# The biaxial strain in the (001) plane at which SiC (I-4m2) reaches a target in-plane stress

Which biaxial strain in the (001) plane gives SiC (I-4m2) an in-plane stress of -5.65 GPa, within 0.50 GPa? We address this with PBEsol calculations in VASP 6.6.1. Calculations are available only at -2, -1, +1 and +2 %.

Our first run uses -1 % and returns -3.05 GPa.

The result to date is too high. The next step follows from the fact that more stretching needs more tensile stress. Setting -2 % gives -5.90 GPa.

It matches -5.65 GPa within the tolerance. The search ends after two runs.

Interpolating the runs, we estimate that -1.91 % would give exactly -5.65 GPa.